The aim is the pressure giving TiNiSi4 (Amm2) a lattice parameter a of 3.570 Å, within 0.002 Å, found by r2SCAN calculations in VASP. Values exist only at 0, 2.5, 5 and 7.5 GPa, with no intermediate settings.

The search starts at 0 GPa, with 3.583 Å.

With the current value too high, the search moves to 5 GPa, because pressure usually shortens the lattice parameters. This setting gives 3.557 Å.

A linear estimate places the target at about 2.5 GPa. The run at the nearest setting, 2.5 GPa, yields 3.570 Å.

This meets the target of 3.570 Å: at 2.5 GPa the value is 3.570 Å, after three runs.

The table below gives every run in sequence.

| pressure (GPa) | a (Å) |
|---|---|
| 0 | 3.583 |
| 5 | 3.557 |
| 2.5 | 3.570 |